# Density of states near the Fermi level across films with (100) faces that contain boron

I used PBE in GPAW to find which of 10 films with (100) faces that contain boron reaches a density of states near the Fermi level of 0.311 states/eV per atom. The tolerance was 0.020 states/eV per atom, and each run covered one candidate.

The mean nearest-neighbour distance of every candidate is already known from earlier calculations. I have listed them below.

| candidate | crystal structure | film | mean nearest-neighbour distance (Å) |
|---|---|---|---|
| Co2NiB3(100) | – | 8 Å, Ni at the surface | 1.927 |
| MnCrB8(100) | C2/m | 8.1 Å | 1.778 |
| Ta3B2(100) | P4/mbm | 6.2 Å | 2.141 |
| CoB(100) | – | 8 Å, Co at the surface | 1.927 |
| YB4(100) | P4/mbm | 3.5 Å | 1.820 |
| Mn3BP2(100) | – | 8 Å, B at the surface | 2.171 |
| CrFeBP(100) | Pmn2_1 | 5.1 Å | 2.124 |
| FeCoB2(100) | Pmn2_1 | 7.5 Å | 1.939 |
| W4BO(100) | I-4m2 | 6.5 Å | 2.136 |
| MnCo2B3(100) | – | 8 Å, Mn at the surface | 1.932 |

The choice was guided by earlier results for films with (100) faces that contain boron. In those, a larger mean nearest-neighbour distance mostly came with a higher density of states near the Fermi level.

The first candidate is MnCrB8(100). Its density of states near the Fermi level comes out as 0.267 states/eV per atom. This falls short. YB4(100) has a larger mean nearest-neighbour distance, 1.820 Å, so I tried it next. It gives 0.325 states/eV per atom. So this is the crystal that meets 0.311 states/eV per atom.